## Finding the share of Ga replaced by In that gives MgGa2O4 (spinel) a chosen density

We look for the share of Ga replaced by In at which the density of MgGa2O4 (spinel) reaches 5.02 g/cm³ within 0.03 g/cm³, and answer this with SevenNet-l3i5 calculations in SevenNet. Calculations are possible at 0, 25, 50, 75 and 100 % and at no intermediate or further settings.

At 100 %, the first run yields 5.68 g/cm³. A first result above the target at the outermost setting leaves only one direction open. The search therefore turns to 75 % and finds 5.53 g/cm³. We move further in the same direction, to 25 %, since the last step falls short. This yields 5.21 g/cm³. The last step goes the right way but not far enough, so we continue to 0 % and obtain 5.01 g/cm³. This lies within the tolerance of the target, so the search ends. By interpolation, we estimate that exactly 5.02 g/cm³ lies at about 1.2 %.